Searching crystals that contain lithium for a given elastic constant C12

Among 10 crystals that contain lithium, which one has an elastic constant C12 of 131 GPa to within 4 GPa? I find out by calculating candidates one by one with PET-MAD-S 1.6, in UPET. From earlier calculations, the candidates have the volumes per atom shown here.

| candidate | structure | volume per atom (Å³) |
|---|---|---|
| NaLiV2O4 | P-3m1 | 8.77 |
| Li2WPbO6 | P4/m | 12.00 |
| Li4MgHg2Ge | R3m | 17.58 |
| Na2LiBr2Cl | P3m1 | 22.94 |
| LiAg2Sn | Heusler | 18.09 |
| LiAlAg2 | Heusler | 15.57 |
| LiAgH2 | R-3m | 9.46 |
| CaLiY6 | P-6m2 | 32.64 |
| Li2AlRu | F-43m | 13.31 |
| LiSc2Ga2 | P4/mbm | 19.42 |

The choice is guided by a trend seen earlier for crystals that contain lithium. Where the volume per atom is larger, the elastic constant C12 is mostly lower. For LiSc2Ga2, the first candidate, the result is 62 GPa. The result stays under the target, so the next candidate should have a smaller volume per atom. For NaLiV2O4, with 8.77 Å³, I get 128 GPa. With this result the crystal matches the target, and I stop.